Calculations with PBE+D3(BJ) in Quantum ESPRESSO show at which biaxial strain in the (0001) plane the mean nearest-neighbour distance of SnS2 (CdI2 type) comes to 2.5908 Å, within 0.0010 Å. The available settings are -1, -0.5, 0, +0.5 and +1 %. No others can be used.

We start at 0 %. The result is 2.5825 Å.

The value so far is too low. It is known that stretching a crystal usually moves its atoms apart. The next run therefore used +0.5 % and gave 2.5876 Å.

The last two runs define a straight line. It meets the target near +0.81 %. The nearest setting we can use is +1 %, which gives 2.5925 Å.

Between the neighbouring settings +0.5 % and +1 %, the result passes the target of 2.5908 Å. Neither result is within the tolerance. The closest value is 2.5925 Å, from +1 %. A straight line between the two points meets the target at about +0.83 %.